## Search over biaxial strain in the (0001) plane for the volume per atom of La3ScO6 (R3)

At which biaxial strain in the (0001) plane does La3ScO6 (R3) have a volume per atom of 17.489 Å³, within 0.020 Å³? To be answered by PBEsol calculations in VASP. Runs are available only at -0.8, 0, +0.8 and +1.6 %.

At +0.8 %: 17.320 Å³.

+1.6 % was chosen next because stretching a crystal usually gives it more volume and the value so far is too low. It gives 17.486 Å³.

This is within the tolerance around the target of 17.489 Å³, so the search ends here after two runs.